We looked for the biaxial strain in the (001) plane at which the density of Hg4Se3S (P-43m) comes to 8.210 g/cm³, allowing a tolerance of 0.020 g/cm³. Each run used Stillinger-Weber in LAMMPS 22 Jul 2025. Bear in mind that we can only look at -2.4, -1.2, 0, +1.2 and +2.4 %, since those are the settings for which runs can be done here.

Starting from −2.4 %, the first result is 8.293 g/cm³.

The value so far is too high. Since stretching a crystal usually lowers its density, the next setting to try is −1.2 %, which gives 8.209 g/cm³. The search is finished: the result lies within the tolerance, reached in two runs.